**Finding the biaxial strain in the (110) plane that gives BAsO4 (I-4) a target density**

The question is at which biaxial strain in the (110) plane the density of BAsO4 (I-4) reaches 3.490 g/cm³, within 0.007 g/cm³. I answered it with PET-OMat-S calculations in UPET. The settings available are -1.5, -0.75, 0, +0.75 and +1.5 %. No other values can be run.

The first run, at 0 %, gives 3.443 g/cm³. The value so far is too low. Since stretching a crystal usually lowers its density, the next setting to try is −1.5 %, and that gives 3.511 g/cm³. Drawing a straight line through the last two points puts the target near −1.04 %. The closest setting I can use is −0.75 %, and it gives 3.477 g/cm³. This is a case where the available settings are simply too coarse. The results for the neighbours −1.5 % and −0.75 % bracket 3.490 g/cm³, but neither is within tolerance. The nearest is −0.75 %, at 3.477 g/cm³. A straight-line interpolation between the two suggests about −1.04 %.